## Screening niobium-doped crystals that contain oxygen for a target substitution energy

This section follows a search through 13 niobium-doped crystals that contain oxygen for a substitution energy of 1.58 eV, with a tolerance of 0.20 eV, where each candidate was calculated in turn with PBEsol in the unnamed code. The table below lists the change in volume per atom of each candidate, as known from earlier calculations.

| candidate | crystal structure | defect | change in volume (%) |
|---|---|---|---|
| Y2O3 | C2/m | Nb-doped, cell of 30 atoms | -1.6 |
| GeO2 | P4_12_12 | Nb-doped, cell of 24 atoms | 8.5 |
| BaSrZr2O6 | I-42m | Nb-doped, cell of 40 atoms | -0.7 |
| LaAlO3 | R-3c | Nb-doped, cell of 40 atoms | -0.3 |
| LiLaTi2O6 | Pmm2 | Nb-doped, cell of 40 atoms | 0.8 |
| Na2MoO4 | spinel | Nb-doped, cell of 56 atoms | 0.6 |
| Hf3SiO8 | Immm | Nb-doped, cell of 48 atoms | 2.2 |
| CaMo2PbO8 | I-4 | Nb-doped, cell of 24 atoms | -3.5 |
| SrTa2O6 | P4/mmm | Nb-doped, cell of 36 atoms | 0.0 |
| Zr2HfGeO8 | Pm | Nb-doped, cell of 24 atoms | -1.2 |
| HfTi3O8 | C222 | Nb-doped, cell of 36 atoms | 1.2 |
| BiVO4 | I4_1/amd | Nb-doped, cell of 36 atoms | 1.6 |
| TiSiO4 | C2 | Nb-doped, cell of 36 atoms | 0.5 |

Since earlier results for niobium-doped crystals that contain oxygen mostly pair a larger change in volume per atom with a lower substitution energy, candidates were chosen with this in mind. Starting with Nb-doped TiSiO4, the calculation yields 2.73 eV. Being too high, the result leads to Nb-doped Hf3SiO8, a candidate with a larger change in volume per atom of 2.2 %. Its calculation gives 0.07 eV. Drawing a straight line through the last two points gives a change in volume per atom of roughly 1.2 % for the target, and the nearest remaining candidate, Nb-doped HfTi3O8 (1.2 %), yields 1.48 eV. This is the crystal that was sought, and the search ends here.